# Crystals that contain germanium screened by minimum direct gap

We look for a minimum direct gap of 5.0 eV, within 0.1 eV, among 11 crystals that contain germanium. The minimum direct gap is calculated with r2SCAN in VASP, one candidate at a time.

The table below lists the volume per atom for every candidate, taken from earlier calculations.

| candidate | volume per atom (Å³) |
|---|---|
| Y2GeTe4 (I-4m2) | 32.54 |
| SrGeH2O4 (I-42d) | 11.33 |
| InGe2SbTe5 (Cm) | 31.86 |
| Ge4PbTe2Se3 (R3m) | 26.53 |
| ZrTiGe2O8 (P2) | 11.64 |
| SiGe (I2_12_12_1) | 21.34 |
| MgGeP2 (I-42d) | 21.99 |
| TiGeO4 (R-3m) | 22.63 |
| GeSnN2 (Ima2) | 13.94 |
| GeSeS (I2_12_12_1) | 26.15 |
| ZrTi2GeO8 (Cm) | 11.95 |

Earlier results give us a rule of thumb for crystals that contain germanium. When the volume per atom is larger, the minimum direct gap is mostly smaller. This guides which candidate we try.

We begin with MgGeP2 and get 1.7 eV. We are below the target. So we look for a smaller volume per atom. ZrTiGe2O8, at 11.64 Å³, gives 3.2 eV. This is too low, so we go to a crystal with a smaller volume per atom. That is SrGeH2O4, with 11.33 Å³. Its result is 5.0 eV. So the search ends here, after three runs. This is the crystal we wanted.